### A target effective electron mass among sheets that contain tellurium

The goal is to find, among 11 sheets that contain tellurium, one with an effective electron mass of 0.40 mₑ to within 0.02 mₑ. We compute the effective electron mass candidate by candidate, using r2SCAN in GPAW. Here is the minimum direct gap for every candidate, taken from earlier calculations:

| candidate | minimum direct gap (eV) |
|---|---|
| VReTe4 | 0.810 |
| BaBi2Te4 | 1.623 |
| ZnSnTe2 | 1.478 |
| Mo2TeSe3 | 1.398 |
| BaIn2Te4 | 1.101 |
| W2TeSe3 | 1.511 |
| In4TeSe2S | 1.762 |
| CdSnTe2 | 1.535 |
| W2TeS3 | 1.702 |
| ZrTe2I2 | 1.329 |
| Hf3TeSeS4 | 1.721 |

Here is what guides the choice: among sheets that contain tellurium, a larger minimum direct gap mostly goes with a smaller effective electron mass, going by earlier results.

1. Starting with ZrTe2I2, we get an effective electron mass of 1.32 mₑ.
2. The result exceeds the target, and the search turns to a larger minimum direct gap. The choice is In4TeSe2S, at 1.762 eV, which yields 0.21 mₑ.
3. Taking a straight line through the last two results, the target lands at a minimum direct gap near 1.688 eV, so we try W2TeS3, at 1.702 eV, and get 0.39 mₑ.

That matches 0.40 mₑ, so the search ends here after three runs.